The question here is which biaxial strain in the (10-10) plane brings the maximum zone-centre phonon frequency without LO shift of ZrBeSi (P6_3/mmc) to 694.3 cm⁻¹ within 1.0 cm⁻¹. It is answered with r2SCAN calculations in VASP. The choice is limited to -1.5, -0.75, 0, +0.75 and +1.5 %, because runs were possible only at these settings.

Starting at 0 % gives a value of 676.3 cm⁻¹. This is too low, and one run does not show which way to go, so a second run is made at −0.75 %. It gives 684.3 cm⁻¹.

A linear estimate from the last two runs puts the target at about −1.69 %, so the next run is at −1.5 %, the nearest setting available. It gives 693.9 cm⁻¹. The run at −1.5 % gives 693.9 cm⁻¹, which meets the target of 694.3 cm⁻¹. In total, three runs were needed.